**The biaxial strain in its plane required for a chosen mean nearest-neighbour distance in BiSbTe2Se (single layer)**

The problem is to find the biaxial strain in its plane at which the mean nearest-neighbour distance of BiSbTe2Se (single layer) reaches 3.0080 Å, within 0.0007 Å. Calculations with PBE in GPAW 26.7.0 are used to answer it. The admissible settings for a run are 0, +0.5, +1 and +1.5 %. No other values can be treated.

We begin at 0 %, which yields 2.9985 Å. We know from physics that stretching a crystal usually moves its atoms apart. With the present value too low, the appropriate next setting is +1 %, and the calculation there gives 3.0081 Å. This value is close enough to 3.0080 Å, and the search is complete after two runs. For reference, interpolation between the runs gives about +0.990 % as the setting for exactly 3.0080 Å.